The aim is to find which of 14 crystals that contain zirconium has a formation energy of −0.96 eV/atom to within 0.10 eV/atom. Candidates are taken one at a time and calculated with optB86b-vdW in VASP.

The candidates and their mean nearest-neighbour distance, as known from earlier calculations, are these:

| candidate | structure | mean nearest-neighbour distance (Å) |
|---|---|---|
| ZrTi2N3 | I4/mmm | 2.0999 |
| ZrTe | rock salt | 2.9224 |
| ZrHfSi4 | F222 | 2.6471 |
| ZrHf | P-3m1 | 3.1158 |
| ZrGeO4 | P-4m2 | 1.9590 |
| ZrHfRe2Si2 | Pm | 2.5809 |
| ZrTiSn2S8 | C2/m | 2.5023 |
| Zr3TiS8 | R-3m | 2.4968 |
| ZrTe | WC type | 2.9168 |
| Zr3C2N | I4/mmm | 2.3204 |
| ZrHfO4 | P-4m2 | 2.0736 |
| ZrTe | zinc blende | 2.8027 |
| Zr3C2N | P-3m1 | 2.3125 |
| ZrZn | CsCl type | 2.8699 |

Earlier results suggest a useful rule for crystals that contain zirconium: those with a larger mean nearest-neighbour distance mostly have a higher formation energy. The search followed this rule.

First we calculate ZrTe (zinc blende) and obtain −0.02 eV/atom. Too high, so we move to a smaller mean nearest-neighbour distance. The candidate Zr3TiS8 has 2.4968 Å and gives −1.65 eV/atom. A straight-line estimate through the latest two results gives a mean nearest-neighbour distance of about 2.6263 Å. Of the candidates not yet calculated, ZrHfSi4 lies nearest, at 2.6471 Å, and yields −0.55 eV/atom. The next candidate is chosen with a straight line through the last two results, which meets the target at a mean nearest-neighbour distance of about 2.5911 Å. This is closest to ZrHfRe2Si2 (2.5809 Å), which gives −0.78 eV/atom. Since the value is too high, the next choice is ZrTiSn2S8, with a smaller mean nearest-neighbour distance of 2.5023 Å. Its result is −1.01 eV/atom. Since this crystal meets the target, we stop here.